## On the biaxial strain in the (001) plane at which HfO2 (P4_2/nmc) attains a set band gap

The biaxial strain in the (001) plane is to be found at which HfO2 (P4_2/nmc) has a band gap of 6.37 eV, within 0.02 eV. Calculations are done with HSE06@PBE in GPAW. The geometries used here come from an earlier relaxation with PBE. Runs are restricted to the settings -2, -1, 0, +1 and +2 %.

At -1 %, the first result is 6.49 eV. This is too high. With one run, the direction is not yet known, so a second run is made at 0 %, giving 6.48 eV. Not far enough yet. Continuing in the same direction, the run at +1 % gives 6.37 eV. This is close enough to the target. The search was completed in three runs.